# Search over pressure for a chosen mean nearest-neighbour distance of Al3Cu3N2F6 (P-4m2)

PBE calculations in Quantum ESPRESSO 7.5 are used to find the pressure at which Al3Cu3N2F6 (P-4m2) has a mean nearest-neighbour distance of 1.948 Å, to within 0.001 Å. Only the settings 0, 2, 4 and 8 GPa are open for runs.

Run 1 at 0 GPa yields 1.962 Å. The last result is too high, and pressure usually brings the atoms closer together. The next run therefore uses 4 GPa and gives 1.948 Å. This is within the tolerance, so the search ends.